### Screening crystals that contain boron for a target band gap

One of 12 crystals that contain boron is wanted whose band gap is 2.986 eV within 0.100 eV. The band gap comes from LDA runs in Quantum ESPRESSO, one crystal per run. Before the property calculations, each structure was relaxed with rev-vdW-DF2.

The mean atomic mass of each candidate, known beforehand, is listed below.

| candidate | structure | mean atomic mass (u) |
|---|---|---|
| AlB2As3N6 | Amm2 | 29.78 |
| B2SbN3 | P6_3/mmc | 30.90 |
| BSb | P6_3/mmc | 66.28 |
| Al3B3PN5 | P3m1 | 17.87 |
| AlB5N6 | Amm2 | 13.76 |
| Ga2InBN4 | P3m1 | 40.14 |
| Al3B3PN5 | Amm2 | 17.87 |
| AlB2Sb3 | Cmcm | 68.98 |
| AlB5N6 | P-62m | 13.76 |
| InB2N3 | R-3c | 29.74 |
| AlB5As6 | Pm | 44.21 |
| AlBN2 | C2/m | 16.45 |

The mean atomic mass serves as a guide here, since earlier results for crystals that contain boron show that a higher mean atomic mass mostly comes with a smaller band gap.

Starting with AlB2As3N6, the band gap comes out at 0.000 eV. Below the target. Next is AlB5N6 (Amm2), whose mean atomic mass is lower at 13.76 u, with a result of 2.915 eV. This is the crystal that was looked for. Total: two runs.